A search was made for the biaxial strain in the (0001) plane at which the mean nearest-neighbour distance of Ta4AlC3 (P6_3/mmc) equals 2.284 Å to within 0.002 Å, using r2SCAN as implemented in the unnamed plane-wave code. Only the settings -2.4, -1.2, 0, +1.2 and +2.4 % can be examined, as the runs are restricted to these values.

The value obtained at 0 %, the starting point, is 2.275 Å. It is known that stretching a crystal usually moves its atoms apart. As the result so far was too low, the search continued with +1.2 %, yielding 2.284 Å. The target is thus reached at +1.2 %, where the calculation gives 2.284 Å.